The biaxial strain in the (111) plane at which the extinction coefficient at 589 nm of Nb3Si (Pm-3n) reaches 3.533 within 0.001 is sought. It is determined by PBEsol calculations with GPAW. Only -2.4, -1.2, 0, +1.2 and +2.4 % are supported as settings for new runs.

At +2.4 %, a value of 3.554 is obtained. A result above the target was obtained at the very first setting, which lay at one end of the range. Only one direction was therefore left open, and 0 % was run next, giving 3.533. The target of 3.533 is thus met within the tolerance, and the search is concluded after two runs.